Ionisation energy of films that contain selenium: locating a target value

Task: find, among 14 films that contain selenium, a crystal whose ionisation energy is 6.60 eV (tolerance 0.07 eV). Method: HSE06@PBE, program: GPAW 26.7.0, one candidate per run. The crystal structures had been relaxed with PBE beforehand.

The following table lists the band gap of each candidate, known from earlier calculations.

```
candidate          crystal structure    film  band gap (eV)
ZnSe(10-10)                 wurtzite   3.5 Å          3.192
GeSe2(100)                      Fdd2   6.9 Å          1.752
Ge2SnTeSe2(11-20)               P3m1   6.2 Å          0.996
Zn2CdSeS2(100)                  Imm2   6.0 Å          2.837
GaAgSe2(110)                   I-42d   4.3 Å          3.083
ZnCdSeS(11-20)                  P3m1   6.1 Å          2.848
NaBiSe2(001)                   Fd-3m   9.1 Å          1.846
TlAgSe(010)                     Pnma   4.7 Å          1.750
GeSnSe2(11-20)                   R3m   6.2 Å          1.002
MgZn2SeS2(100)                 I-4m2   8.0 Å          3.309
LiSbSe2(010)                      Cm  11.4 Å          1.125
Pb2TeSe(11-20)                  R-3m   9.0 Å          1.495
BaAg2SnSe4(001)                 I222   4.3 Å          2.500
Ge3TeSeS(010)                     Cm  10.0 Å          1.103
```

Among films that contain selenium, a larger band gap has mostly gone with a higher ionisation energy in earlier results. The search uses this as a guide.

1. The search begins with BaAg2SnSe4(001), which gives 6.29 eV.
2. Too low. Next is a crystal with a larger band gap, namely ZnCdSeS(11-20) (2.848 eV), which gives 6.58 eV.

This is the crystal that was looked for. The search took two runs.